# Which of the crystals of space group P-6m2 has the wanted Fermi velocity: work so far

Among 11 crystals of space group P-6m2, we want one with a Fermi velocity of 2.14 ×10⁵ m/s, accepting a deviation of up to 0.10 ×10⁵ m/s. The candidates are run one by one with TPSS in VASP. The crystal structures were relaxed beforehand with PBE, a different method from the one used for these values. For each candidate we already know the mean atomic mass, as shown below.

\begin{tabular}{lr}
\hline
candidate & mean atomic mass (u) \\
\hline
TaRuN2 & 77.5 \\
HfVN2 & 64.4 \\
MgCuO2 & 30.0 \\
TaWN2 & 98.2 \\
RuMoN2 & 56.3 \\
HfNbN2 & 74.9 \\
TaInS2 & 90.0 \\
VMoN2 & 43.7 \\
HfTaN2 & 96.9 \\
TaMoN2 & 76.2 \\
TiMoN2 & 43.0 \\
\hline
\end{tabular}

We let earlier results guide the search. For crystals of space group P-6m2, those with a higher mean atomic mass have mostly shown a higher Fermi velocity.

Our first calculation was for RuMoN2. Its Fermi velocity is 3.20 ×10⁵ m/s.

Since the value is too high, we picked TiMoN2, which has a lower mean atomic mass of 43.0 u. The result is 2.19 ×10⁵ m/s.

The result lies close enough to 2.14 ×10⁵ m/s, which makes this crystal the one we wanted. The search ended after two runs.